Target: a mean nearest-neighbour distance of 2.8674 Å (tolerance 0.0007 Å) for CdTe (zinc blende), to be reached by adjusting the share of Cd replaced by Hg. Method PBE, code unnamed. No settings other than 0, 25, 50, 75 and 100 % can be run.

The search begins at 100 %, which gives 2.8802 Å. Because the first run sat at the edge of the range and its value was too high, the search can only move in one direction. 75 % is next and yields 2.8734 Å. The last two results, joined by a straight line, reach the target at about 53 %. At 50 %, the nearest available setting, the result is 2.8708 Å. From the last two runs, a linear estimate gives roughly 17 %. The closest setting that can be used is 25 %. It yields 2.8675 Å. This is within the tolerance, and the search ends after four runs.